Our goal is an energy above the bulk of 0.202 J/m², within 0.020 J/m², and the candidates are 9 sheets that contain zinc. Each is calculated separately with LDA using CP2K. The layer spacing of every candidate is already known from earlier calculations, as the following table shows.

| candidate | form | layer spacing (Å) |
|---|---|---|
| ZnSn3O4 | 3 layers | 4.670 |
| ZnPbTe2 | 3 layers | 8.334 |
| ZnCdBr2Cl2 | 2 layers | 5.908 |
| ZnPbO2 | 2 layers | 12.993 |
| ZnIn2S4 | 2 layers | 12.168 |
| ZnSnTeSe | 2 layers | 14.832 |
| Zn2PBr | 2 layers | 6.663 |
| Mg2ZnCl6 | 2 layers | 5.572 |
| ZnSiGe2Te2 | 2 layers | 10.872 |

In earlier results for sheets that contain zinc, a larger layer spacing has mostly been accompanied by a higher energy above the bulk. We use this trend to decide which of the candidates to examine.

The search begins with ZnPbO2, which yields 0.226 J/m².

Because the last value is too high, the next candidate should have a smaller layer spacing. ZnIn2S4, at 12.168 Å, is chosen and yields 0.561 J/m².

With ZnIn2S4, the value moved away from the target rather than toward it. This shows that the layer spacing is not the only factor, and the search goes on. Because the last value is too high, the next candidate should have a smaller layer spacing. ZnPbTe2, at 8.334 Å, is chosen and yields 0.197 J/m².

With that, the search is over, since this crystal matches the target within the tolerance after three runs.